The task is to find, among 9 crystals that contain germanium, one whose minimum direct gap equals 0.325 eV within 0.080 eV. Each candidate is calculated in turn with VASP at the TPSS level. For each candidate, the formation energy from earlier calculations is given in the table below.

```
candidate                  formation energy (eV/atom)
GeO2 (Pbca)                                     -1.69
Mg2GeSn2O8 (C2/m)                               -2.01
SiGeO4 (Cmmm)                                   -2.20
SiGe3 (P-3m1)                                    0.03
HfGeO4 (Cmmm)                                   -2.57
SiGe3 (R3m)                                      0.02
ZrGeO4 (P-4m2)                                  -2.35
Si4GePbN8 (R3m)                                 -0.30
RbGeI3 (cubic perovskite)                       -0.91
```

Earlier results for crystals that contain germanium show that a higher formation energy mostly goes with a smaller minimum direct gap. This is used to guide the choice of candidates.

For Si4GePbN8, the first candidate, a minimum direct gap of 1.099 eV is calculated.

The value exceeds the target. Next, SiGe3 (P-3m1) is chosen for its higher formation energy (0.03 eV/atom), and 0.238 eV is obtained.

A straight line through the last two results puts the target at a formation energy of about 0.00 eV/atom. Of the remaining candidates, SiGe3 (R3m) comes nearest (0.02 eV/atom) and gives 0.333 eV.

The crystal looked for is thus identified, its result matching the target of 0.325 eV.